Among 9 crystals of space group I-42m, one with a volume per atom of 22.8 Å³, within 0.5 Å³, was sought by calculating candidates in sequence with the chgnet package and CHGNet 0.3.0.

The mean atomic mass of each candidate is already known and is listed below.

| candidate | mean atomic mass (u) |
|---|---|
| Al4CN2O | 20.5 |
| Si7Ge | 33.7 |
| LaScAl2O6 | 33.4 |
| TiSn3O8 | 44.3 |
| Zr3SnO8 | 43.4 |
| Hf3TiO8 | 59.3 |
| ZnAg2SnS4 | 66.0 |
| MnCu2SnSe4 | 77.1 |
| CdCu2SnTe4 | 108.6 |

Earlier results for crystals of space group I-42m show that those with a higher mean atomic mass mostly have a larger volume per atom, and I used this to guide the choice.

1. A first calculation for Hf3TiO8 gave 11.1 Å³.
2. The value was too low. CdCu2SnTe4 has a higher mean atomic mass (108.6 u) and gave 31.2 Å³.
3. To bring the value down, I chose MnCu2SnSe4, whose mean atomic mass is lower at 77.1 u. Its result was 24.2 Å³.
4. I estimated the required mean atomic mass at about 70.8 u with a straight line through the last two points. ZnAg2SnS4, at 66.0 u, was the closest match left and gave 23.6 Å³.

The results and the search rule place the wanted crystal at a mean atomic mass between 59.3 u and 66.0 u. Because no untried candidate lies in that range, the search ends here after four runs. Of the crystals computed, ZnAg2SnS4 came nearest, at 23.6 Å³.